**Searching crystals of space group P3m1 for a target net spin moment per atom**

We want a crystal among 9 crystals of space group P3m1 whose net spin moment per atom is 1.43 μB to within 0.05 μB. Each candidate is calculated separately with LDA in FLEUR MaX-R8.1. Structure relaxation had been done beforehand with PBEsol.

Earlier calculations give the density of states near the Fermi level of each candidate:

| candidate | DOS within 0.2 eV of the Fermi level (states/eV per atom) |
|---|---|
| Co5CuPt2 | 0.89 |
| Fe2Co5Pt3 | 1.31 |
| AlCoNi | 1.15 |
| ZrTiMo2N4 | 0.52 |
| Co2Ni2SiGe | 0.75 |
| Co5CuAg2 | 0.91 |
| HfCrC | 1.10 |
| FeCoNi | 1.51 |
| CoNiPd | 1.23 |

Earlier calculations on crystals of space group P3m1 show densities of states near the Fermi level and net spin moments per atom rising mostly together: a higher density of states near the Fermi level tends to come with a larger net spin moment per atom. The search relies on this. We begin with Co2Ni2SiGe. Its net spin moment per atom comes out as 0.00 μB. To raise the value, the next choice has a higher density of states near the Fermi level: FeCoNi, with 1.51 states/eV per atom, giving 1.40 μB. The result meets the target, so this crystal ends the search.